At which thickness of a film with (11-20) faces does the mean nearest-neighbour distance of TaSiC2 (P3m1) reach 1.9216 Å, within 0.0010 Å? Calculations with PBE in GPAW answer this. Only the values 4.8, 6.4, 8 and 9.7 Å can be sampled in the calculations.

The search begins at 4.8 Å, which gives 1.8979 Å. Run one used the outermost setting, and the value came out too low. The remaining settings are all on one side. The search moved to 6.4 Å. This run gave 1.9007 Å.

The step went the right way. Going further, to 9.7 Å, gives 1.9219 Å. The result is within the tolerance, so the search stops. In total we made three runs.